We seek a crystal with a work function of 4.41 eV, within 0.03 eV, among 11 films that contain gallium. Each candidate is calculated in turn with PBE, using VASP.

The starting point is the mean nearest-neighbour distance of each candidate, taken from earlier calculations. The table lists them.

```
candidate,crystal structure,film,mean nearest-neighbour distance (Å)
Ga2Ni3Sb2(001),C2/m,15.4 Å,2.43
GaIn2Te3(100),Immm,6.5 Å,3.02
Ga3SbP2(010),Imm2,6.1 Å,2.43
AlGa2As2N(100),I-4m2,5.7 Å,2.22
GaAu(100),Pnma,12.4 Å,2.65
Ga3P2N(110),–,"12 Å, N at the surface",2.18
GaAl3N4(11-20),R-3m,4.4 Å,2.00
Al2Ga(001),I4/mmm,11.7 Å,2.88
Ga2AsP(110),C2/m,7.6 Å,2.38
Ga4Ni3(001),C2/m,4.6 Å,2.40
GaInAu(111),–,"7 Å, In at the surface",2.72
```

Earlier results for films that contain gallium show that the mean nearest-neighbour distance and the work function mostly move in opposite directions. This trend guides the choice of candidates.

1. For the first candidate, Ga3SbP2(010), the work function is 4.68 eV.
2. The target lies below this value. The next crystal should have a larger mean nearest-neighbour distance, and GaAu(100), at 2.65 Å, is chosen. Its result is 4.42 eV.

This crystal is therefore the one sought, and the search ends.